This search targets a lattice parameter a of 3.8009 Å (within 0.0010 Å) for Cr2FeRuN (P4/mmm) by varying the pressure. All runs use PBE in SIESTA 5.4.2. Calculations were feasible at 0, 1.5, 3 and 4.5 GPa and at no other setting.

I start at 0 GPa and obtain 3.8136 Å.

At this point my result was too high. It is known that pressure usually shortens the lattice parameters, so the next setting I chose was 3 GPa, and it yielded 3.7984 Å.

The runs at 0 GPa and 3 GPa enclose the target. A run at 1.5 GPa in between yields 3.8053 Å.

The search ended without a match. Between the adjacent settings 1.5 GPa and 3 GPa, the result passes through 3.8009 Å, but neither run falls within the tolerance. Of the two, 3 GPa comes closest with 3.7984 Å. Interpolating linearly, I estimate that the target corresponds to about 2.5 GPa.